The target for Ge (P6_3/mmc) is a density of 5.032 g/cm³, within 0.009 g/cm³. The setting to find is the biaxial strain in the (0001) plane, and PBE calculations in GPAW 26.7.0 are used for it. Only a fixed set of settings can be run here: 0, +0.75, +1.5 and +2.25 %.

At +0.75 %, the result is 4.970 g/cm³. The value so far is too low. Since stretching a crystal usually lowers its density, the next setting to try is 0 %. It gives 5.031 g/cm³. Good enough. The search is finished.